Here the question is which of 14 crystals that contain indium gives an elastic constant C33 of 88 GPa. A deviation of 10 GPa is allowed. The elastic constant C33 is calculated candidate by candidate, using SevenNet-0 in SevenNet. Each candidate's formation energy comes from an earlier calculation. The table gathers these values.

| candidate | formation energy (eV/atom) |
|---|---|
| GaInCuAgO4 (P3m1) | -1.18 |
| YAl2InN4 (P-42m) | -0.94 |
| GaIn3H12 (R-3m) | 0.22 |
| In6AsP5 (P-4m2) | -0.22 |
| AlInSbN (R3m) | -0.02 |
| In3TlAs4 (P3m1) | -0.15 |
| Sc2AlInO6 (P-6m2) | -2.85 |
| AlInCo2Cu2 (P3m1) | 0.15 |
| AlInGeSnO6 (R3) | -1.78 |
| Sc3In2N5 (R-3m) | -1.06 |
| In2Ni3Pd (I4mm) | -0.12 |
| AlGaInN3 (P3m1) | -0.55 |
| In2SbP (R3m) | -0.12 |
| InBi2 (P6/mmm) | 0.01 |

Earlier results cover crystals that contain indium. In them, the elastic constant C33 is mostly lower where the formation energy is higher. This helps decide which candidate to try. YAl2InN4 is calculated first. The result is 207 GPa. That is too high. So the next crystal should have a higher formation energy. The choice is AlInSbN, with a formation energy of -0.02 eV/atom. It gives 70 GPa. A linear estimate points to a formation energy of roughly -0.14 eV/atom. Of the remaining crystals, In3TlAs4 is closest, with -0.15 eV/atom. The calculation gives 66 GPa. In3TlAs4 shows the limits of the guide. Its result is further from the target. The formation energy does not explain everything. The search goes on. To bring the value up, we pick a crystal with a lower formation energy: In6AsP5, at -0.22 eV/atom. This gives 86 GPa. The search ends here. This crystal is the one sought.